**Finding a crystal of chosen maximum zone-centre phonon frequency without LO shift among crystals of space group I4/mmm that contain cadmium**

This brief searches 9 crystals of space group I4/mmm that contain cadmium for a maximum zone-centre phonon frequency without LO shift of 137.62 cm⁻¹ within 20.00 cm⁻¹. Candidates are calculated one by one with SevenNet-l3i5 in SevenNet. Below is the mean nearest-neighbour distance of each candidate, taken from earlier calculations.

| candidate | mean nearest-neighbour distance (Å) |
|---|---|
| Mg4CdO5 | 2.108 |
| Hf2Cd | 3.060 |
| Cd4CBr4 | 2.702 |
| Tl2Cd2CuO6 | 2.087 |
| Zn2Cd3S5 | 2.625 |
| Cd4CF4 | 2.325 |
| CdSn4S5 | 2.693 |
| Cd4CI4 | 2.829 |
| Cd4CCl4 | 2.621 |

Among crystals of space group I4/mmm that contain cadmium, a larger mean nearest-neighbour distance has mostly gone with a lower maximum zone-centre phonon frequency without LO shift in earlier results. The choice follows this. A first calculation, for Cd4CI4, gives 399.43 cm⁻¹. That is too high. The next candidate has a larger mean nearest-neighbour distance: Hf2Cd (3.060 Å), which gives 135.49 cm⁻¹. That matches the target of 137.62 cm⁻¹ within the tolerance, so this is the crystal looked for, found after two runs.